Looking through crystals that contain tellurium for a given shear modulus

Among 12 crystals that contain tellurium, which one reaches a shear modulus of 19.5 GPa, to within 0.6 GPa? Candidates are calculated one by one with SevenNet-l3i5 in SevenNet. The volume per atom of each candidate is known from earlier calculations and is listed below.

```
candidate    structure  volume per atom (Å³)
CdHgTeS           P3m1                31.471
Cr5Te3S5            Cm                19.686
Cd4Te2SeS       P4/mmm                25.661
Cd6TeSe2S3          Cm                28.973
In3AgP2Te2       P-4m2                30.515
MgZn4Te2Se3        R3m                26.820
Mg3HgTeS3           Cm                26.483
GdYTe2           P-6m2                30.185
Mg2Cd2TeS3        Pmmm                21.707
Cd4TeSeS2           Cm                29.473
ZrCrAgTe4         P2/m                28.471
Pt3Te4Se2           Cm                26.085
```

For crystals that contain tellurium, those whose volume per atom is larger have mostly had a shear modulus that is lower, according to earlier results. That guides which candidate comes next.

I start with Cd6TeSe2S3, which gives 13.8 GPa. Since the value is too low, a smaller volume per atom is needed. Cd4Te2SeS has 25.661 Å³ and gives 23.5 GPa. The last two results, on a straight line, call for a volume per atom near 27.027 Å³. MgZn4Te2Se3 comes closest with 26.820 Å³ and gives 19.3 GPa. This is the crystal that was looked for, so the search ends here.